The question here is at which thickness of a film with (010) faces the density of states near the Fermi level of NiPdSi (Amm2) reaches 0.30 states/eV per atom, within 0.01 states/eV per atom. I answered it with PBEsol calculations in CP2K. I could run the calculations only at the following settings: 5.6, 11.2, 16.9 and 22.5 Å.

My first calculation was made at 5.6 Å and gave 0.41 states/eV per atom. Since the first result, taken at the outermost setting, was too high, only one direction was left to explore. The next run used 11.2 Å and returned 0.35 states/eV per atom.

Since the value moved toward the target but fell short, I went further, to 16.9 Å, and obtained 0.32 states/eV per atom. Going further in the same direction, to 22.5 Å, gave 0.30 states/eV per atom. This is within the tolerance, so the search ended there after four runs.

The table below collects each of these runs in chronological order.

```json
[
  {"thickness (Å)": 5.6, "DOS within 0.2 eV of the Fermi level (states/eV per atom)": 0.41},
  {"thickness (Å)": 11.2, "DOS within 0.2 eV of the Fermi level (states/eV per atom)": 0.35},
  {"thickness (Å)": 16.9, "DOS within 0.2 eV of the Fermi level (states/eV per atom)": 0.32},
  {"thickness (Å)": 22.5, "DOS within 0.2 eV of the Fermi level (states/eV per atom)": 0.30}
]
```